Which thickness of a film with (100) faces gives VO2 (P4_2/mnm) a work function of 5.880 eV, within 0.020 eV? Runs with LDA in Quantum ESPRESSO are carried out until this is settled. Each run must use one of the following settings: 4.5, 6.8, 9.1 and 11.3 Å.

The run at 9.1 Å serves as a starting point and gives 5.949 eV.

Too high so far. To find out which way the value moves, we try 4.5 Å and obtain 5.631 eV.

Between 4.5 Å and 9.1 Å the value passes the target. The setting 6.8 Å in this interval is tried next and yields 5.870 eV.

The search ends here after three runs: 6.8 Å gives 5.870 eV, which meets the target.